**The shear modulus across crystals with the cubic perovskite structure that contain fluorine and the crystal closest to a target**

We are looking among 13 crystals with the cubic perovskite structure that contain fluorine for one with a shear modulus of 16.48 GPa, give or take 0.80 GPa. Each candidate is calculated separately with SevenNet-0 in SevenNet 0.13.0. The table shows the mean nearest-neighbour distance of every candidate, taken from earlier calculations.

```
candidate  mean nearest-neighbour distance (Å)
KFeF3                                    2.261
KMnF3                                    2.308
RbCdF3                                   2.441
LiCdF3                                   2.390
CsCdF3                                   2.473
NaNiF3                                   2.164
BaCuF3                                   2.305
CsTlF3                                   2.597
KCdF3                                    2.423
KNiF3                                    2.205
CsNiF3                                   2.297
RbNiF3                                   2.240
KMgF3                                    2.195
```

The choice follows a trend seen for crystals with the cubic perovskite structure that contain fluorine. Earlier results show that a larger mean nearest-neighbour distance mostly comes with a lower shear modulus.

First up is CsCdF3, which gives 23.33 GPa. Too high, which points to a larger mean nearest-neighbour distance. CsTlF3, at 2.597 Å, gives 15.75 GPa. This is the crystal we were after, found after two runs.